For AlInAsP (R3m), we look for the biaxial strain in the (10-10) plane that gives a volume per atom of 24.09 Å³, to within 0.06 Å³. Each run is a GFN1-xTB calculation in tblite 0.8.0. The choice is restricted to -2, -1, 0, +1 and +2 %, since these are the only settings at which a run can be made.

We begin at -1 % and obtain 23.23 Å³.

So far the value is too low. Physics gives a clear hint here: stretching a crystal usually gives it more volume. Following that hint, we move to 0 % and obtain 23.58 Å³.

By a straight-line estimate from the two latest runs, we need about +1.5 %. The closest setting is +1 %, which gives 23.82 Å³.

The last two points, joined by a straight line, reach the target at about +2.1 %. At +2 %, the nearest setting, the result is 24.07 Å³.

We have our answer: +2 %, giving 24.07 Å³. It took four runs to get there.

The following table summarizes each run described so far, keeping the order in which they were made.

\begin{tabular}{lr}
\hline
strain (\%) & volume per atom (Å³) \\
\hline
-1 & 23.23 \\
0 & 23.58 \\
1 & 23.82 \\
2 & 24.07 \\
\hline
\end{tabular}